The question is which of 12 crystals that contain sulfur has a reflectance at 589 nm of 22.06 %, within 0.90 %. The reflectance at 589 nm was calculated for one candidate at a time, with r2SCAN+rVV10 in VASP. From earlier calculations, the band gap is already available for all candidates:

| candidate | structure | band gap (eV) |
|---|---|---|
| HgS | rock salt | 0.000 |
| AlGaTeS2 | Imm2 | 2.332 |
| Cd3HgS4 | Pm-3m | 0.000 |
| SnS | Cmcm | 0.304 |
| PbS | Cmcm | 1.338 |
| AgAuS2 | C2/m | 0.000 |
| HfS2 | P6_3/mmc | 0.411 |
| TiSn3Se7S | Pm | 0.000 |
| CaAg2S2 | P-3m1 | 1.240 |
| Ga2TeS2 | I4_1md | 2.424 |
| CdHgS2 | P4/mmm | 0.000 |
| SnS2 | P6_3mc | 1.555 |

Among crystals that contain sulfur, a larger band gap has generally gone together with a lower reflectance at 589 nm in earlier results. The selection here is guided accordingly.

1. For the first candidate, SnS2, the reflectance at 589 nm comes out as 25.90 %.
2. Since the result is above the target, I chose a crystal with a larger band gap, namely AlGaTeS2 (2.332 eV), which gave 21.62 %.

This is the crystal in question, and the search ends after two runs.